Using PBEsol in GPAW, the volume per atom is calculated for one candidate after another, in order to find which of 12 crystals of space group R3c reaches 9.553 Å³ within 0.600 Å³. The table below lists the mean atomic mass of each candidate, which is already known.

\begin{tabular}{lr}
\hline
candidate & mean atomic mass (u) \\
\hline
NaNbO3 & 33 \\
AlBiSe3 & 95 \\
AlBiO3 & 57 \\
LuAlO3 & 50 \\
CdSnO3 & 56 \\
TaAgS3 & 77 \\
MgHfO3 & 50 \\
MnFeO3 & 32 \\
AlBiS3 & 66 \\
CdGeSe3 & 84 \\
CaGeSe3 & 70 \\
ZnSiO3 & 28 \\
\hline
\end{tabular}

Among crystals of space group R3c, a higher mean atomic mass has in earlier results mostly gone with a larger volume per atom, and the search is guided accordingly. The search begins with ZnSiO3. Its volume per atom is calculated to be 8.488 Å³. The value is too low. Taking MnFeO3 next, whose mean atomic mass is 32 u and thus higher, gives 9.582 Å³. The result matches the target of 9.553 Å³ within the tolerance, so this crystal is the one looked for, found after two runs.